### Finding the biaxial strain in the (0001) plane that gives NbV2N3 (P-6) a chosen volume per atom

This section searches for the biaxial strain in the (0001) plane that brings the volume per atom of NbV2N3 (P-6) to 10.24 Å³, to within 0.02 Å³, using PBEsol calculations in VASP 6.6.1. Runs are possible at 0, +0.75, +1.5 and +2.25 %, and not at any setting in between.

The result of the first run, at 0 %, is 9.89 Å³. Here the value is too low, and stretching a crystal usually gives it more volume. This points to +1.5 % as the next setting, which yields 10.12 Å³. A straight line through the last two runs reaches the target at about +2.28 %. The nearest available setting is +2.25 %, which gives 10.25 Å³. This is close enough to the target to fall within the tolerance, and the search finishes with three runs.